Sought is the share of Co replaced by Al that brings the lattice parameter a of CoSi (P2_13) to 4.4347 Å, to within 0.0030 Å, as calculated with SevenNet-l3i5+D3(BJ) in SevenNet. Only the following settings are available: 0, 3.12, 6.25 and 12.5 %.

At 3.12 %, the first run gives 4.3952 Å. That is too low, and one run alone does not show which way to go, so a second run is made at 6.25 %. It gives 4.4072 Å. By a linear estimate from the last two runs, the target lies near 13.4 %. The closest setting available, 12.5 %, gives 4.4359 Å. This is within the tolerance, so the search ends here.